We search 11 crystals that contain copper for a volume per atom of 11.873 Å³, within 0.500 Å³. Candidates are calculated one by one with PBEsol in VASP.

As a guide, here is the known mean atomic mass of every candidate.

| candidate | structure | mean atomic mass (u) |
|---|---|---|
| LiAlCuAu | F-43m | 74 |
| NbCu3Se2S2 | Cmm2 | 63 |
| Al2CuAg | P-3m1 | 56 |
| CuAgSn2 | P-3m1 | 102 |
| FeCuSO | Cm | 42 |
| MgCuO2 | Pmn2_1 | 30 |
| MnAlCoCu | P4mm | 51 |
| ZnCu2Ge | Heusler | 66 |
| InCuPI | I2_12_12_1 | 84 |
| NiCu2Sn | Pmmn | 76 |
| Cs2CuO2 | I4/mmm | 72 |

Among crystals that contain copper, those with a higher mean atomic mass mostly have a larger volume per atom, according to earlier results. The search follows this.

The first calculation, for ZnCu2Ge, gives a volume per atom of 13.275 Å³.

We need to come down, so we choose NbCu3Se2S2, whose mean atomic mass is lower, at 63 u. This gives 20.889 Å³.

NbCu3Se2S2 breaks the rule, since its result moved away from the target. The mean atomic mass alone does not decide. We continue. We need to come down, so we choose FeCuSO, whose mean atomic mass is lower, at 42 u. This gives 12.781 Å³.

The result exceeds the target, so a lower mean atomic mass is needed. MgCuO2 has 30 u and gives 11.517 Å³.

The target was 11.873 Å³, and this crystal meets it. We stop after four runs.